The strain along [1-100] under uniaxial stress at which the volume per atom of MoN (P6_3/mmc) reaches 10.132 Å³, within 0.006 Å³, is sought. It is determined by calculations with PET-OMat-S in UPET. Only the settings 0, +0.8, +1.6 and +2.4 % can be used for runs.

At +1.6 %, a value of 10.171 Å³ is obtained.

So far the value is too high. It is known that stretching a crystal usually gives it more volume, and the search is therefore moved to +0.8 %, where 10.132 Å³ results. The target of 10.132 Å³ is thus reached within the tolerance, and the search ends here.